This section looks among 14 crystals that contain oxygen for one whose minimum direct gap lies within 0.10 eV of 1.56 eV. Each candidate was calculated in turn with PBE+D3 in SIESTA.

Below, each candidate is listed with its mean atomic mass, which is already known.

```json
[
  {"candidate": "MgZnO2 (R-3m)", "mean atomic mass (u)": 30.42},
  {"candidate": "Zn3CdO4 (P3m1)", "mean atomic mass (u)": 46.57},
  {"candidate": "LuInO3 (C2/m)", "mean atomic mass (u)": 67.56},
  {"candidate": "MgSnO2 (P4mm)", "mean atomic mass (u)": 43.75},
  {"candidate": "CdCO3 (R-3c)", "mean atomic mass (u)": 34.48},
  {"candidate": "MgH2O2 (P-3m1)", "mean atomic mass (u)": 11.66},
  {"candidate": "SnO2 (rutile)", "mean atomic mass (u)": 50.24},
  {"candidate": "KBiO2 (R-3m)", "mean atomic mass (u)": 70.02},
  {"candidate": "LiAgO (I4/mmm)", "mean atomic mass (u)": 43.60},
  {"candidate": "Mg3Al2O6 (R3m)", "mean atomic mass (u)": 20.26},
  {"candidate": "Ag3BiO3 (R3c)", "mean atomic mass (u)": 82.94},
  {"candidate": "LuInO3 (Pnma)", "mean atomic mass (u)": 67.56},
  {"candidate": "LuInO3 (P6_3/mmc)", "mean atomic mass (u)": 67.56},
  {"candidate": "Ba3In2Se3O3 (Imm2)", "mean atomic mass (u)": 84.23}
]
```

Earlier results show a tendency among crystals that contain oxygen: a higher mean atomic mass mostly goes with a smaller minimum direct gap. This served as a guide for the choice. I began with MgH2O2, which gave 4.51 eV. With the result too high, a higher mean atomic mass was called for, and LuInO3 (C2/m) (67.56 u) came next, giving 2.27 eV. To bring the value down, I chose Ag3BiO3, whose mean atomic mass is higher at 82.94 u. Its result was 1.62 eV. With this result inside the tolerance, this crystal is the one sought, found after three runs.